## Searching crystals that contain barium for a given effective electron mass

To find a crystal with an effective electron mass of 0.58 mₑ, within 0.02 mₑ, candidates from a set of 12 crystals that contain barium are calculated one by one. The calculations use LDA in SIESTA.

The table below lists the band gap of each candidate, taken from earlier calculations.

| candidate | structure | band gap (eV) |
|---|---|---|
| Ba3SrCl8 | Pm-3m | 5.3 |
| BaHf2SnO6 | Pmm2 | 3.2 |
| Ba3Y2O5F2 | I4/mmm | 3.6 |
| BaCaScTaO6 | F-43m | 3.0 |
| Ba3CaTa2O9 | P-3m1 | 3.2 |
| Ba3SrTe4 | Pm-3m | 1.8 |
| Ba2BiAsO6 | Fm-3m | 1.3 |
| Ba3SrTa2O9 | P-3m1 | 3.3 |
| BaCa3Zr4O12 | P-42m | 3.7 |
| Ba2TiSnO6 | Amm2 | 2.1 |
| BaGeCO | P3m1 | 0.6 |
| BaSc2B2O7 | R32 | 4.2 |

Earlier results for crystals that contain barium show that those with a larger band gap mostly have a larger effective electron mass. This guides the choice of candidates. First, Ba2BiAsO6 is calculated. Its effective electron mass is 0.29 mₑ. To bring the result up, the search picks a crystal with a larger band gap: BaCaScTaO6 (3.0 eV). It gives 0.51 mₑ. Drawing a straight line through the last two points gives a band gap of roughly 3.5 eV for the target, and the nearest remaining candidate, Ba3Y2O5F2 (3.6 eV), yields 0.47 mₑ. Against the rule of thumb, the result moved away from the target with Ba3Y2O5F2. The band gap does not account for everything, so the search goes on. To bring the result up, the search picks a crystal with a larger band gap: BaSc2B2O7 (4.2 eV). It gives 0.58 mₑ. With 0.58 mₑ, BaSc2B2O7 reaches the target of 0.58 mₑ after four runs.